## Finding the pressure that gives GaAs (wurtzite) a chosen density

Here the task is to find the pressure that brings the density of GaAs (wurtzite) to 5.71 g/cm³, with a tolerance of 0.02 g/cm³. The runs are done with PBEsol+D3(BJ) in GPAW. I can only run the calculation at 0, 1.5, 3, 4.5 and 6 GPa, so I will restrict the search to these settings.

To start, I take 0 GPa and get 5.37 g/cm³. The current result is too low. I use the fact that pressure raises the density, so 1.5 GPa is the natural next step. It gives 5.47 g/cm³. If the value changed linearly, the target would be reached at about 5.1 GPa. The closest available setting is 4.5 GPa. It gives 5.66 g/cm³. The value moved towards the target without reaching it, so I go further, to 6 GPa. It gives 5.74 g/cm³. I end the search without a match. Settings 4.5 GPa and 6 GPa bracket 5.71 g/cm³, yet both miss it by more than the tolerance. I report 6 GPa, the closer one, with 5.74 g/cm³, and note that linear interpolation puts the target near 5.4 GPa.